At what biaxial strain in the (110) plane does the phonon-limited electron mobility at 300 K of GaAs (zinc blende) reach 10200 cm²/(V s), within 100 cm²/(V s)? Calculations with r2SCAN in VASP 6.6.1 are used to answer this. Mobilities combine HSE06 bands (VASP) with GGA electron–phonon couplings (Quantum ESPRESSO). The available settings are limited to -1, 0, +1 and +2 %.

The search begins at 0 %, with a result of 9313 cm²/(V s).

This lies below the target, and the direction is not yet known. The second run, at +2 %, gives 11067 cm²/(V s).

A straight line through the last two runs reaches the target at about +1.0 %. The nearest available setting is +1 %, which gives 10205 cm²/(V s).

This meets the target of 10200 cm²/(V s) within the tolerance, and no further runs are needed.